Matching a required refractive index within a set of crystals of space group I-4

Our goal is a crystal with a refractive index of 2.62, allowing 0.04 either way. There are 13 crystals of space group I-4 to choose from, and each calculation, done with PBE in VASP 6.6.1, covers one of them. Earlier calculations give the minimum direct gap for each candidate, as listed here.

```
candidate   minimum direct gap (eV)
ScAl2InN4                     2.669
LiZnPS4                       3.070
GaPO4                         4.857
Al2CdS4                       2.799
AlAsO4                        4.247
GeSnSe4                       1.403
SnSiO4                        3.371
BaSrHfSnO6                    3.772
Zr2HfSiO8                     4.157
Al5AsP4                       1.980
AlNO4                         6.196
BaSrZrHfO6                    3.674
AlPO4                         5.654
```

Earlier results for crystals of space group I-4 show that those with a larger minimum direct gap mostly have a lower refractive index. We use this to guide the choice.

1. Our first calculation is for Zr2HfSiO8, and it gives a refractive index of 2.21.
2. Since the result is too low, Al2CdS4 comes next. Its minimum direct gap of 2.799 eV is smaller. The calculation gives 2.24.
3. Being below the target, the result points to a smaller minimum direct gap. For GeSnSe4 (minimum direct gap 1.403 eV), the calculation gave 2.64.

This crystal fits the target, and the search is done.